Search over 12 crystals of three elements for a maximum zone-centre phonon frequency without LO shift of 682.1 cm⁻¹ within 30.0 cm⁻¹. Method: SevenNet-l3i5 in SevenNet, one candidate per run.

Already available for all candidates is the mean atomic mass:

| candidate | structure | mean atomic mass (u) |
|---|---|---|
| La3AlO6 | Amm2 | 54.0 |
| Sc2ZnPb | P4/mmm | 90.6 |
| Cu3Ag2Se4 | P-43m | 80.3 |
| Al7Co4Rh3 | P3m1 | 52.4 |
| Sr3Si2P4 | C2/c | 49.2 |
| LiSmO2 | P6_3/mmc | 47.3 |
| NiRuSi4 | R-3m | 45.4 |
| TiAl3O6 | R3 | 22.5 |
| HfTiC2 | Pmmn | 62.6 |
| MgZnO2 | R3m | 30.4 |
| CaCuH3 | cubic perovskite | 21.3 |
| KBiO2 | P6_3/mmc | 70.0 |

The choice is guided by earlier results for crystals of three elements: a higher mean atomic mass mostly means a lower maximum zone-centre phonon frequency without LO shift. The first run, for Al7Co4Rh3, gives 426.4 cm⁻¹. Below the target, so a lower mean atomic mass is needed: MgZnO2, at 30.4 u, gives 526.0 cm⁻¹. Too low, hence CaCuH3, with mean atomic mass 21.3 u, which is lower. It gives 960.1 cm⁻¹. The last two results, joined by a straight line, point to a mean atomic mass near 27.1 u. TiAl3O6, at 22.5 u, comes nearest and gives 670.9 cm⁻¹. This matches 682.1 cm⁻¹ within the tolerance, so this crystal is the one looked for.